Which of 11 crystals of space group Cmmm has a volume per atom of 18.355 Å³, within 0.300 Å³? The volume per atom is calculated with PET-MAD-S 1.6 in UPET, one candidate at a time.

The mean atomic mass of each candidate is already known. The table lists it.

| candidate | mean atomic mass (u) |
|---|---|
| TaW4Mo3 | 151 |
| TiAl6Mo | 38 |
| TaInO4 | 60 |
| Hf2W | 180 |
| NbAsF | 62 |
| RbKAl2F8 | 28 |
| LiZn | 36 |
| Al6Cu2Ru | 43 |
| TiGeO4 | 31 |
| NbInS2O2 | 51 |
| SnBrCl | 78 |

Earlier results for crystals of space group Cmmm show that those with a higher mean atomic mass mostly have a larger volume per atom. This guides the choice of candidate. LiZn is calculated first. It gives 14.242 Å³. Too low. The next candidate should have a higher mean atomic mass. SnBrCl, at 78 u, gives 34.063 Å³. The last two results define a straight line. It meets the target at a mean atomic mass of about 45 u. Al6Cu2Ru, at 43 u, is nearest among those left. It yields 16.231 Å³. A linear estimate from the last two results points to a mean atomic mass near 47 u. The closest remaining candidate is NbInS2O2 (51 u). Its result is 16.527 Å³. Since the result is too low, NbAsF comes next. Its mean atomic mass of 62 u is higher. The calculation gives 17.177 Å³. No crystal was found. The window for the mean atomic mass was 62 u to 78 u. This window follows from the data and from the rule behind the search. None of the untried candidates falls inside it. The closest result was 17.177 Å³, for NbAsF.